Searching among crystals that contain aluminium for a particular Debye temperature

Using SevenNet-0 in SevenNet 0.13.0, I searched 12 crystals that contain aluminium for a Debye temperature of 736 K, within 10 K, one calculation at a time. For each candidate, the mean nearest-neighbour distance is known from earlier calculations. Here are the values.

| candidate | structure | mean nearest-neighbour distance (Å) |
|---|---|---|
| NbAlMoC | P-6m2 | 2.324 |
| Zr6Hf4VAlN12 | C2 | 2.194 |
| NaLiAl2Si4O12 | C2 | 1.711 |
| Al3CoNiRh | P3m1 | 2.497 |
| YAlIn2O6 | R3 | 2.034 |
| Al3NiRhIr | P3m1 | 2.552 |
| AlCoNi | P3m1 | 2.450 |
| Al4As3P | Pm-3m | 2.623 |
| AlIn2As3 | P3m1 | 2.573 |
| Al2GaInSiO8 | Cm | 1.852 |
| Al2AsP | P3m1 | 2.405 |
| LiAlSe2 | R3m | 2.375 |

To pick the next candidate, I leaned on a pattern seen in earlier results for crystals that contain aluminium: where the mean nearest-neighbour distance is larger, the Debye temperature is mostly lower.

The search opens with Zr6Hf4VAlN12, whose Debye temperature turns out to be 470 K.

The result is below the target, so I picked NaLiAl2Si4O12, whose mean nearest-neighbour distance is smaller at 1.711 Å. It gives 730 K.

So this is the crystal the search was meant to find.